Using PET-MAD-S 1.6+D3(BJ) in UPET, we look for the share of Cd replaced by Mg at which the mean nearest-neighbour distance of Cd4Te2SeS (Pmm2) equals 2.5971 Å to within 0.0040 Å. Keep in mind that calculations are available only at 0, 25, 50, 75 and 100 %, so the answer has to be one of these settings.

The calculation at 0 % comes out at 2.6490 Å. Result of the first run, at an extreme setting: too high. Settings on one side are therefore excluded, and 50 % is run next. It gives 2.5985 Å. The result lies within the tolerance, and we are done.